The task is to find the biaxial strain in its plane at which GeTeSe (single layer) has a mean nearest-neighbour distance of 2.639 Å, allowing a deviation of 0.001 Å. To do so, we perform calculations with r2SCAN in GPAW. It should be kept in mind that runs are possible at -1, -0.5, 0, +0.5 and +1 % and at no other settings.

At 0 %, the calculated value is 2.650 Å. The value so far is too high. We know that stretching a crystal usually moves its atoms apart, so the next setting to try is -0.5 %. It gives 2.645 Å. A straight line through the last two results reaches the target at about -1.10 %. The nearest available setting is -1 %, which gives 2.639 Å. The result meets the target of 2.639 Å within the tolerance, and no further runs are needed.